Here we search for the biaxial strain in the (001) plane that gives Ni2Pd2SiGe3 (Pm) a mean nearest-neighbour distance of 2.3763 Å, within 0.0006 Å, using PBEsol in VASP. Keep in mind that runs can be done at 0, +1, +2 and +3 % and nowhere in between.

A first run at 0 % gives 2.3647 Å.

The current value is too low. Since stretching a crystal usually moves its atoms apart, we choose +1 %, and the result is 2.3684 Å.

A linear estimate from the last two runs points to about +3.1 %, so we run at +3 %, the closest setting, and get 2.3762 Å.

That is close enough to 2.3763 Å, so we stop.